Which of the crystals that contain aluminium has the wanted formation energy

The candidates are 13 crystals that contain aluminium. The goal is a formation energy of -3.09 eV/atom, within 0.10 eV/atom. We calculate the formation energy of one candidate after another, with PBE+U in VASP. Earlier calculations give the volume per atom of each candidate. The table lists them.

```
candidate             volume per atom (Å³)
RbVAlO4 (Cm)                          17.7
EuAl4Co (Pmma)                        18.3
Eu4Al2Si3 (P6_3/mmc)                  25.6
V2AlO5 (Cmcm)                         11.0
Gd2AlGe6 (C2/m)                       20.9
Sr2CrAl3O8 (P2_1)                     14.3
Li2MnAlF7 (Imma)                      12.1
Gd3Al7Ag2 (R-3m)                      19.9
MnAlBO4 (Ccc2)                        12.2
GdZnAlAu2 (Cmme)                      20.2
Gd5AlGa2 (I4/mcm)                     26.4
Al2CoF9 (Cmcm)                        13.4
Sr2EuAl2As4 (C2/c)                    27.3
```

The rule for crystals that contain aluminium is simple. A larger volume per atom mostly comes with a higher formation energy. So volume per atom guides the search.

The first candidate is Li2MnAlF7. Its formation energy comes out as -3.31 eV/atom.

That is too low. So a crystal with a larger volume per atom is next: Al2CoF9, with 13.4 Å³. It gives -3.31 eV/atom.

Below the target. The next candidate, Sr2CrAl3O8, has a larger volume per atom of 14.3 Å³. It gives -3.16 eV/atom.

The result meets -3.09 eV/atom. This is the crystal we sought, found after three runs.